We want the lattice parameter a of Mg2Pb (antifluorite) to come to 6.9149 Å, within 0.0030 Å, and ask which share of Pb replaced by Al achieves this. The answer comes from PBE calculations in VASP. The choice is restricted to 0, 6.25, 12.5 and 25 %, since these are the only settings at which a run can be made.

The first run, at 6.25 %, gives 6.8973 Å.
This is too low, and a single run does not tell us which way to go. A second run at 12.5 % gives 6.8785 Å.
Drawing a straight line through the last two results, we expect the target at roughly 0.4 %. We run at 0 %, the closest available setting, and obtain 6.9151 Å.
The search is finished, since this value is close enough to 6.9149 Å. It took three runs.